**Identification of a crystal of prescribed change in volume per atom among bismuth-doped crystals**

To find which of 14 bismuth-doped crystals has a change in volume per atom of 3.61 % within 0.30 %, calculations with SevenNet-0+D3(BJ) in SevenNet were carried out candidate by candidate.

Values of the distance to the site's neighbours, obtained in earlier calculations, are available for all candidates and are listed below.

| candidate | crystal structure | defect | mean distance to neighbours (Å) |
|---|---|---|---|
| CaMgSi2O6 | C2/c | Bi-doped, cell of 40 atoms | 2.35 |
| Ga3InTe4 | P3m1 | Bi-doped, cell of 32 atoms | 2.87 |
| InCuTe2 | I-42d | Bi-doped, cell of 32 atoms | 2.75 |
| MoS2 | P6_3/mmc | Bi-doped, cell of 24 atoms | 2.74 |
| TiSn2Se3S3 | P3m1 | Bi-doped, cell of 36 atoms | 2.77 |
| ZrSnSe4 | P-3m1 | Bi-doped, cell of 24 atoms | 2.86 |
| WMo3S8 | Imm2 | Bi-doped, cell of 24 atoms | 2.63 |
| Ga3Se2S | P3m1 | Bi-doped, cell of 36 atoms | 2.68 |
| ZnS | P6_3mc | Bi-doped, cell of 32 atoms | 2.56 |
| WMoTe2S2 | P3m1 | Bi-doped, cell of 36 atoms | 2.78 |
| Ga4TeSeS2 | P3m1 | Bi-doped, cell of 32 atoms | 2.78 |
| GaInTeSe | R3m | Bi-doped, +1% biaxial strain in the (0001) plane, cell of 28 atoms | 2.77 |
| Ga3InTeSe3 | P3m1 | Bi-doped, cell of 32 atoms | 2.93 |
| In2CuAgTe2Se2 | C2 | Bi-doped, cell of 32 atoms | 2.77 |

Among bismuth-doped crystals, a larger distance to the site's neighbours has been found in earlier results to go mostly with a smaller change in volume per atom, and the choice of candidates was guided accordingly.

1. The calculation for Bi-doped Ga4TeSeS2, taken first, gave -0.60 %.
2. This result is too low, so a candidate with a smaller distance to the site's neighbours was taken next: Bi-doped ZnS, with a distance to the site's neighbours of 2.56 Å. It gave 2.82 %.
3. A crystal with a smaller distance to the site's neighbours was needed after this low value, and Bi-doped CaMgSi2O6, at 2.35 Å, was calculated, giving 6.19 %.

The search for a crystal with a target of 3.61 % ended without success. It was inferred from the results and from the guiding rule that the distance to the site's neighbours of such a crystal should lie between 2.35 Å and 2.56 Å. No untried candidate was available in this range, and the closest result recorded was Bi-doped ZnS's, at 2.82 %.